We seek the pressure at which the lattice parameter c of ZnGeN2 (R3m) comes to 15.6669 Å, within 0.0200 Å. Each run is a calculation with PET-MAD-S 1.6 in UPET. Calculations can be run only at the settings 0, 5, 10 and 15 GPa.

The first run, at 0 GPa, gives 15.8083 Å. The value so far is too high. It is known that pressure usually shortens the lattice parameters. The next setting is therefore 10 GPa, on the side this points to. It gives 15.5206 Å. A linear estimate from the last two runs puts the target near 4.9 GPa. We run at 5 GPa, the closest available setting, and obtain 15.6533 Å. This meets the target of 15.6669 Å within the tolerance. The search stops after three runs.

The following table gathers the runs just described. Their order is the order of execution.

| pressure (GPa) | c (Å) |
|---|---|
| 0 | 15.8083 |
| 10 | 15.5206 |
| 5 | 15.6533 |